**Finding the biaxial strain in the (111) plane that gives BaTiO3 (cubic perovskite) a chosen density**

Using MACE-MPA-0+D3(BJ) in MACE, we look for the biaxial strain in the (111) plane that brings the density of BaTiO3 (cubic perovskite) to 6.071 g/cm³, within 0.020 g/cm³. Calculations are available at -2, -1, 0, +1 and +2 % and at no other settings.

A first calculation at 0 % yields 6.022 g/cm³. At this point the value is too low. It is known that stretching a crystal usually lowers its density, so the search moves to -1 %. The result there is 6.110 g/cm³. Since -1 % and 0 % are neighbours and their results bracket 6.071 g/cm³ without either being close enough, no setting satisfies the tolerance. We report -1 % as the closest, with 6.110 g/cm³, and note that linear interpolation gives about -0.6 % for the target.